# A search among crystals of space group C2/m that contain germanium for a given formation energy

The search looks among 12 crystals of space group C2/m that contain germanium for one with a formation energy of -0.59 eV/atom ± 0.03 eV/atom. Candidates are calculated one by one with PBEsol in GPAW 26.7.0.

Earlier calculations already provide the volume per atom for each candidate. These values are:

| candidate | volume per atom (Å³) |
|---|---|
| Zn2CdGeSn2O8 | 12.7 |
| Ge3Pb | 27.0 |
| Ge5Sn2S7 | 20.4 |
| ReGe2 | 15.8 |
| GeBiTe2 | 28.9 |
| Ga3Ge | 18.2 |
| CaZrNi4Ge4 | 15.2 |
| Ge7TeSe6 | 22.0 |
| Si3Ge2 | 21.2 |
| Ti2SiGe | 14.9 |
| Ge2SeS | 20.2 |
| NbWGe4 | 15.4 |

The search draws on a trend seen earlier for crystals of space group C2/m that contain germanium: a larger volume per atom mostly comes with a higher formation energy.

The search begins with ReGe2, which gives -0.06 eV/atom. To bring the value down, Ti2SiGe is chosen for its smaller volume per atom of 14.9 Å³. It yields -0.58 eV/atom. This crystal fits the requirement within the tolerance, which completes the search after two runs.